Problem: which of the 11 crystals of three elements has a maximum zone-centre phonon frequency without LO shift of 430 cm⁻¹, to within 20 cm⁻¹? The maximum zone-centre phonon frequency without LO shift is calculated with HSE06 in the unnamed code, one candidate at a time.

The mean atomic mass, already known for each candidate, is listed below.

\begin{tabular}{lr}
\hline
candidate & mean atomic mass (u) \\
\hline
ZrTaN2 (Pmma) & 75 \\
NbRhIr2 (P4/mmm) & 145 \\
MgHfF6 (R-3) & 40 \\
Sb2SeO2 (I4/mmm) & 71 \\
TaWGe (P4/nmm) & 146 \\
Mg2Sc6N (Fm-3m) & 37 \\
GeSnS4 (I-4) & 53 \\
NiPd3Si8 (Pm-3m) & 50 \\
Al3Co4Si (R3) & 43 \\
YGaO3 (R-3c) & 41 \\
Ti2TaMo3 (P4/mmm) & 94 \\
\hline
\end{tabular}

In earlier results for crystals of three elements, the mean atomic mass and maximum zone-centre phonon frequency without LO shift mostly move in opposite directions, a higher mean atomic mass going with a lower maximum zone-centre phonon frequency without LO shift. This shapes the choice.

1. The calculation for NiPd3Si8, taken first, gives 381 cm⁻¹.
2. Below target, so the next candidate has a lower mean atomic mass. This is MgHfF6, at 40 u, giving 663 cm⁻¹.
3. The result is too high, so a crystal with a higher mean atomic mass comes next: Al3Co4Si, with a mean atomic mass of 43 u. It gives 440 cm⁻¹.

That matches the target within the tolerance, and the search is complete after three runs.